Among 17 crystals that contain lithium, one with a maximum zone-centre phonon frequency without LO shift of 280.30 cm⁻¹, within 30.00 cm⁻¹, is sought. Calculations use SevenNet-0 in SevenNet, one candidate per run. Earlier calculations give the volume per atom for each candidate:

| candidate | volume per atom (Å³) |
|---|---|
| LiAlPb2O6 (Pmm2) | 13.961 |
| LiCuAgS2 (I-4m2) | 16.513 |
| Li3Co2AgO6 (C2/m) | 9.734 |
| Li2TaSbO6 (R-3) | 10.835 |
| LiSc2Ir (Heusler) | 17.551 |
| LiScN2O7 (C2) | 10.157 |
| LiCuCl2 (R-3m) | 16.706 |
| LiInIr4O8 (F-43m) | 12.498 |
| Li3AsO4 (I4/mmm) | 8.826 |
| Li5Br4F (I4/mmm) | 20.186 |
| Li2Mg2PN (R3m) | 13.918 |
| CaLi2MgP2O8 (P-3) | 10.744 |
| LiLaTiNbO6 (F-43m) | 12.523 |
| LiPbBO4 (I-4) | 12.257 |
| Li2VCoS4 (C2/m) | 14.930 |
| Li6Tl5Cd (P3m1) | 21.398 |
| Li2CoNiO4 (P-3m1) | 8.786 |

In earlier results for crystals that contain lithium, the volume per atom and the maximum zone-centre phonon frequency without LO shift mostly move in opposite directions. A candidate with a larger volume per atom is therefore expected to have a lower maximum zone-centre phonon frequency without LO shift.

The first candidate is Li5Br4F, with a maximum zone-centre phonon frequency without LO shift of 329.08 cm⁻¹. The value is too high. Li6Tl5Cd, whose volume per atom is larger at 21.398 Å³, gives 268.85 cm⁻¹. With this result inside the tolerance, this crystal is the answer. The search ends.